For ZrNbCN (R3m), the pressure giving a Fermi velocity of 6.868 ×10⁵ m/s, within 0.010 ×10⁵ m/s, was sought. The runs used PBE in CP2K. Runs were available for 0, 2.5, 5 and 10 GPa, and only for these.

The run at 0 GPa came first and yielded 6.594 ×10⁵ m/s. The first run used a setting at one end of the range and gave a value that was too low. The search therefore moved to the only side left and tried 2.5 GPa, which gave 6.666 ×10⁵ m/s. Taking a straight line through the previous two runs, the target lay at about 9.5 GPa. 10 GPa was the nearest setting available and gave 6.863 ×10⁵ m/s. The result lay within the tolerance of the target, so no further runs were made.